Screening crystals with the cubic perovskite structure for a target elastic constant C12

Candidates: 8 crystals with the cubic perovskite structure. Target elastic constant C12 82.18 GPa ± 1.00 GPa. One calculation per candidate, vdW-DF, SIESTA.

Known values of mean nearest-neighbour distance from previous calculations, per candidate:

```
candidate  mean nearest-neighbour distance (Å)
TaCdO3                                  2.1928
HfPbO3                                  2.2730
MgTaO3                                  2.1775
PbZrO3                                  2.2896
TaZnO3                                  2.1726
TaHgO3                                  2.1981
PbTiO3                                  2.1702
SnPbO3                                  2.2765
```

Earlier results for crystals with the cubic perovskite structure show that a larger mean nearest-neighbour distance mostly goes with a lower elastic constant C12. This guides the choice of candidates here.

Began with TaHgO3, which gives 117.19 GPa. Above target, so larger mean nearest-neighbour distance next: PbZrO3, mean nearest-neighbour distance 2.2896 Å, gives 82.21 GPa. Accepted as the crystal looked for. Total: two runs.